## Searching crystals with the rock-salt structure that contain oxygen for a given elastic constant C44

Which of 9 crystals with the rock-salt structure that contain oxygen has an elastic constant C44 of 48.64 GPa, within 0.90 GPa? We calculate the elastic constant C44 with PBE in VASP 6.6.1, one candidate at a time. The following table gives, for every candidate, the formation energy known from earlier calculations.

```
candidate  formation energy (eV/atom)
SrO                           −2.7390
ZnO                           −1.2876
EuO                           −2.8291
CdO                           −1.0187
CuO                           −0.4326
YO                            −2.8113
SnO                           −0.8456
LaO                           −2.8630
FeO                           −0.8732
```

The choice of the next candidate follows a trend seen in earlier results for crystals with the rock-salt structure that contain oxygen: a higher formation energy mostly comes with a lower elastic constant C44.

We begin with SrO, which gives 54.26 GPa. This result is too high, so we turn to a crystal with a higher formation energy: ZnO, whose formation energy is −1.2876 eV/atom. It gives 81.51 GPa. Contrary to the rule of thumb, ZnO takes us further from the target. The formation energy alone does not decide the outcome, and the search goes on. Since the result exceeds the target, the next candidate has a higher formation energy. We take CuO (−0.4326 eV/atom) and find 49.15 GPa. The crystal therefore satisfies the condition, and the search stops here.